We're searching for the biaxial strain in the (001) plane that gives GeO2 (rutile) a minimum direct gap of 1.51 eV, plus or minus 0.01 eV, by running PBEsol in VASP at several settings. We can only run the calculation at a fixed set of settings, namely -1, -0.5, 0, +0.5 and +1 %.

We start at +1 % and get 1.47 eV.

So the opening run was at the edge of the range, and it gave too low a value. There is no room to go further out, which means every remaining candidate is on one side. We take +0.5 % next and get 1.51 eV. That meets the target of 1.51 eV within the tolerance. The search took two runs in total.